**Target density in crystals of space group Im-3m**

Target: a density of 4.1 g/cm³, within 0.2 g/cm³. Candidates: 9 crystals of space group Im-3m. Method: PBE in VASP, one candidate at a time.

For all candidates, the mean atomic mass is known in advance:

| candidate | mean atomic mass (u) |
|---|---|
| ZnS3 | 40.39 |
| TaAl4 | 57.78 |
| Si7B | 25.93 |
| Pb4H | 165.96 |
| Cu4Mo | 70.03 |
| MgCd3Se4 | 84.68 |
| Ni3Si | 51.04 |
| Si3S | 29.08 |
| Bi4Te | 192.70 |

For crystals of space group Im-3m, earlier results link the two properties. Those with a higher mean atomic mass mostly have a higher density. The next candidate is chosen on this basis.

The first candidate is MgCd3Se4. Its density comes out as 6.3 g/cm³. This is too high. So a crystal with a lower mean atomic mass is next: Si3S, with 29.08 u. It gives 3.0 g/cm³. A straight line through the last two results puts the target at a mean atomic mass of about 47.61 u. Among those left, Ni3Si comes nearest (51.04 u). It gives 6.7 g/cm³. A linear estimate from the last two results gives a mean atomic mass of about 35.61 u. The closest remaining candidate is ZnS3, at 40.39 u. The result is 4.0 g/cm³. This crystal is the match. The search took four runs.